Question: what volume per atom gives Mg (Pm-3m) a pressure of 0.9 GPa, within 0.2 GPa? The runs below use BLYP as implemented in the unnamed code. I can run calculations only at the following settings: 25.994, 27.175, 28.357, 29.538, 30.72, 31.901 and 33.083 Å³.

I start at 27.175 Å³ and obtain 1.7 GPa. My current result is too high, and a smaller volume means a higher pressure. I therefore chose 30.72 Å³ and obtained -0.6 GPa.

From a straight line through the last two points, the target lies at roughly 28.4 Å³. I use 28.357 Å³ and get 0.8 GPa. This meets the target within the tolerance, which ends the search after three runs.